We have 15 crystals that contain oxygen to choose from. We want one with a band gap of 5.51 eV, give or take 0.20 eV. Each candidate is calculated in turn with G0W0@PBE in VASP 6.6.1. The structures used here come from an earlier relaxation with PBEsol. Each candidate comes with a known mean atomic mass, listed here:

```
candidate,structure,mean atomic mass (u)
AlGaCu2O4,C2/m,35.97
BaCaZrHfO6,F-43m,54.31
Y2SiGeO7,Cm,35.50
ScNbO4,P2_1,33.64
CsCdAs3O6,R3,51.46
ZnBe3O4,Pm,19.55
Mg2As2O7,C2/m,28.22
GaInCu2O4,P2/m,46.95
HfSn3O8,P-4m2,55.22
AgAu3O2,R-3m,121.80
YTaO4,P2/c,55.64
ZrHf2TiO8,I-4,52.01
GaInO3,R3c,46.51
CaSnB2O6,R-3,27.64
La2SO2,P-3m1,68.38
```

Earlier results for crystals that contain oxygen show that those with a higher mean atomic mass mostly have a smaller band gap. We use this to guide the choice. First up is Y2SiGeO7, with a band gap of 6.68 eV. Too high. The next candidate should have a higher mean atomic mass. We choose ZrHf2TiO8, whose mean atomic mass is 52.01 u, and get 5.38 eV. It meets the target within the tolerance. We have found our crystal.